This brief seeks the pressure that brings the lattice parameter c of Cd2Si2P3I3 (Cm) to 6.22 Å within 0.01 Å, using LDA in CP2K 2026.2. The choice of setting is confined to 0, 1, 2 and 4 GPa.

A first run at 1 GPa yields 6.37 Å. So far the value is too high. It is known that pressure usually shortens the lattice parameters. Accordingly, 2 GPa is tried next and gives 6.32 Å. From the last two runs, a linear estimate places the target at roughly 4.0 GPa. The run at 4 GPa, the nearest setting, yields 6.22 Å. The result is close enough to the target, and no further runs are needed.